Calculations with vdW-DF3-opt1 in Quantum ESPRESSO 7.5 were used to establish the biaxial strain in the (001) plane at which SiTe2 (Ibam) attained a volume per atom of 33.55 Å³, with a tolerance of 0.10 Å³. The grid of settings comprised -1.5, -0.75, 0, +0.75 and +1.5 % only.

At +1.5 %, the initial calculation yielded 33.83 Å³. The run so far had given a value that was too high. The next setting, 0 %, was taken on the side indicated because stretching a crystal usually gives it more volume. It yielded 32.85 Å³.

A straight line through the last two runs reached the target at about +1.07 %. The nearest available setting was +0.75 %, which gave 33.33 Å³. Although the target of 33.55 Å³ fell between the results of the adjacent settings +0.75 % and +1.5 %, neither was within the tolerance. The nearest result was 33.33 Å³, obtained with +0.75 %. Interpolating linearly gave an estimate of about +1.08 % for the target.

In the order of execution, the runs described in this section were as follows.

```
strain (%)  volume per atom (Å³)
1.5                        33.83
0                          32.85
0.75                       33.33
```